At what pressure does H3C4S2NO (P-1) reach a density of 2.251 g/cm³, to within 0.020 g/cm³? Calculations with r2SCAN+rVV10 in the unnamed plane-wave code can settle this. Only the following settings are available for the runs: 0, 1.5, 3 and 6 GPa.

Starting at 0 GPa, the run gives 1.819 g/cm³. The value so far is too low. Since pressure raises the density, the next setting to try is 1.5 GPa, and that gives 1.972 g/cm³. Fitting a straight line to the last two runs suggests 4.2 GPa. The closest setting on offer is 3 GPa, and the result is 2.087 g/cm³. Drawing a straight line through the last two points puts the target near 5.1 GPa. The closest setting I can use is 6 GPa, and it gives 2.247 g/cm³. That is within the tolerance, so the search stops here.